At which biaxial strain in the (11-20) plane does the volume per atom of Ta2W3MoN6 (P3m1) reach 12.470 Å³, within 0.010 Å³? PET-OMat-S calculations in UPET are used to find out. The accessible settings are limited to 0, +1, +2 and +3 %.

We start at 0 % and obtain 12.323 Å³. The current value is too low. It is known that stretching a crystal usually gives it more volume. Accordingly, +2 % comes next and yields 12.472 Å³. With the result this close to 12.470 Å³, within the tolerance, no further runs are needed. The search took two runs. The interpolated setting for exactly 12.470 Å³ is about +1.97 %.